A search among crystals of two elements for a chosen effective electron mass

Which of 13 crystals of two elements has an effective electron mass of 0.32 mₑ, within 0.03 mₑ? To find out, the effective electron mass is calculated with GLLB-SC in GPAW for one candidate at a time. Before these calculations, the structures were relaxed with a different method, r2SCAN.

The table below lists the band gap of each candidate, as known from earlier calculations.

```
candidate,structure,band gap (eV)
HfO2,C2/m,8.122
In2O3,Fdd2,2.200
SnO2,rutile,3.097
GeO2,C222_1,6.529
PbCl2,Pnma,6.280
CdCl2,rutile,4.470
SiO2,Fd-3m,10.153
NaCl,rock salt,9.538
MgSe,rock salt,3.942
K3Bi,Fm-3m,1.856
Na3Sb,P6_3/mmc,1.881
NaBr,rock salt,7.884
NaI,rock salt,6.708
```

For crystals of two elements, earlier results indicate that the effective electron mass is mostly larger where the band gap is larger. The choice of candidates follows this trend.

For Na3Sb, the first candidate, the calculation yields 0.15 mₑ. Since the value is too low, we choose SnO2, which has a larger band gap of 3.097 eV. The calculation yields 0.25 mₑ. A linear estimate based on the last two points places the target at a band gap of roughly 3.948 eV. We therefore calculate MgSe, whose band gap of 3.942 eV is closest, and obtain 0.33 mₑ. This is close enough to the target of 0.32 mₑ, so this is the crystal we set out to find.